## Which of the crystals that contain gold has the required maximum zone-centre phonon frequency without LO shift

Which of 9 crystals that contain gold has a maximum zone-centre phonon frequency without LO shift of 149.8 cm⁻¹, within 7.0 cm⁻¹? We calculated the maximum zone-centre phonon frequency without LO shift for one candidate at a time with MACE-MPA-0 in MACE. The mean nearest-neighbour distance of each candidate is already known from earlier calculations:

```
candidate   structure  mean nearest-neighbour distance (Å)
ZnAu2O4      I4_1/amd                               2.0170
InNiAuSn         P3m1                               2.6565
InNiAgAu        F-43m                               2.7978
Th2Au          I4/mcm                               3.1436
AlGaAu           P4mm                               2.5826
Ti2CoAuGe2     Pmn2_1                               2.5085
In2Au3Pd3        R-3m                               2.7871
LaAl7Au3         R-3c                               2.6750
Fe2CuAuP2       P-4m2                               2.3043
```

The choice is guided by earlier results for crystals that contain gold: in these, a larger mean nearest-neighbour distance usually comes with a lower maximum zone-centre phonon frequency without LO shift.

We began with Ti2CoAuGe2, which gives 268.1 cm⁻¹. Above the target, hence a larger mean nearest-neighbour distance: In2Au3Pd3, with 2.7871 Å, gives 153.5 cm⁻¹. This is the crystal sought, so the search ends here.